This part of the data set asks at which biaxial strain in the (0001) plane the volume per atom of Mg2Zn3S5 (R3m) reaches 19.66 Å³, within 0.08 Å³. The answer comes from calculations with PBEsol in VASP. Within this data set, results can only be looked up at -3, -1.5, 0, +1.5 and +3 %.

The search starts at 0 %, where the result is 20.50 Å³.

The current value is too high, and stretching a crystal usually gives it more volume. The search therefore moves to −3 %, which gives 19.70 Å³. That lies close enough to the target of 19.66 Å³, so no further runs are needed.